Using B3LYP5 in VASP, we look for the volume per atom that brings the pressure of BAs (zinc blende) to 1.6 GPa, with a tolerance of 0.9 GPa. The available settings are limited to 12.809, 13.354, 13.626, 13.899 and 14.444 Å³.

Starting at 14.444 Å³, the result is -3.3 GPa.

Our current value is too low, and a smaller volume means a higher pressure. The search therefore moves to 13.899 Å³, which gives 1.7 GPa.

This is close enough to the target, and no further runs are needed.

An interpolation between the runs puts exactly 1.6 GPa at about 13.910 Å³.